### Which of the crystals that contain cadmium has the wanted maximum atomic spin moment

Among 13 crystals that contain cadmium, which has a maximum atomic spin moment of 0.6 μB? We accept a deviation of 0.1 μB. The maximum atomic spin moment comes from PBEsol calculations in the unnamed code, one candidate at a time. We already know the mean nearest-neighbour distances from earlier calculations. They are:

```
candidate,structure,mean nearest-neighbour distance (Å)
CdMoF6,R-3,1.988
GdCd,CsCl type,3.215
CdNi2O4,I4_1/a,1.907
MgCd2CoO4,P3m1,2.022
Mn3Cd2Re3Ge4,Cmmm,2.551
MnCd2S3,I-4m2,2.434
CdCu2SnO4,P-3m1,1.894
Cd2Co3Ni3N2,P-4m2,2.050
Cd2Co3Ni3N2,P4mm,2.046
MnZn5Cd2O8,P3m1,2.000
Cr2CdS4,spinel,2.400
CrCdSeS,R3m,2.563
MnCd4Te4Se,R3m,2.719
```

Among crystals that contain cadmium, those with a larger mean nearest-neighbour distance mostly have a larger maximum atomic spin moment, according to earlier results. The search follows this. The first candidate is Cr2CdS4. Its maximum atomic spin moment comes out as 2.7 μB. This lies above the target. We move to a smaller mean nearest-neighbour distance and pick CdMoF6 (1.988 Å). It gives 1.2 μB. That is too high. So we take a crystal with a smaller mean nearest-neighbour distance: CdCu2SnO4, at 1.894 Å. It gives 0.2 μB. Assuming a straight line through the last two results, the target lies at a mean nearest-neighbour distance of about 1.932 Å. We pick CdNi2O4, whose mean nearest-neighbour distance of 1.907 Å is closest, and get 0.7 μB. This crystal fits. No further candidate is needed.